# Determination of the pressure at which CO2 (Pbcn) attains a prescribed volume per atom

The pressure at which the volume per atom of CO2 (Pbcn) attains 11.77 Å³, to within 0.10 Å³, is to be determined. For this purpose, calculations are carried out with HSE06+D3 using VASP 6.6.1. The settings open to calculation are restricted to 1.5, 3, 4.5 and 6 GPa.

At 3 GPa, the first run yields 12.43 Å³. The value obtained so far is too high. Since pressure lowers the volume per atom, the next run is made at 4.5 GPa, which gives 11.76 Å³. This value lies within the tolerance of the target, so the search is concluded after two runs.